This section seeks the pressure that brings the band gap of GaAs (zinc blende) to 0.657 eV, within 0.020 eV. The calculations are done with WC in SIESTA 5.4.2. Only the settings 0, 1, 2 and 3 GPa were available for the runs.

The first run, at 0 GPa, gives 0.315 eV. Because the opening run already used the outermost setting and came out too low, the search could move in one direction only. The next run used 2 GPa, with the result 0.542 eV. The last two runs, joined by a straight line, place the target at about 3.0 GPa. At 3 GPa, the nearest setting to that, the result is 0.649 eV. Here the tolerance is met, and the search stops after three runs in total.